This search looks for the biaxial strain in the (001) plane that gives Hf2NiPtGe2 (P-4m2) a mean nearest-neighbour distance of 2.5391 Å ± 0.0020 Å. The runs are made with PBEsol in SIESTA. Results can be obtained at -1, 0, +1 and +2 % only.

The search starts at 0 %. The result is 2.5501 Å. So far the value is too high. It is known that stretching a crystal usually moves its atoms apart. This points to -1 % as the next setting. The result is 2.5399 Å. This lies within the tolerance. The search ends after two runs.